Finding the biaxial strain in the (001) plane at which ReSeS (P-1) has the desired density

At what biaxial strain in the (001) plane does the density of ReSeS (P-1) reach 8.68 g/cm³, within 0.02 g/cm³? This is determined by calculations with PET-OMat-S+D3(BJ) in UPET 0.3.1. Runs can be carried out at the following settings only: -2, -1, 0, +1 and +2 %.

Starting at -2 %, the result is 8.74 g/cm³.

It is known that stretching a crystal usually lowers its density. With the current value too high, this points to 0 % as the next setting, which gives 8.59 g/cm³.

A linear estimate through the two latest runs gives about -1.2 %. The run at the nearest setting, -1 %, yields 8.67 g/cm³.

This agrees with the target of 8.68 g/cm³ within the tolerance. The search stops.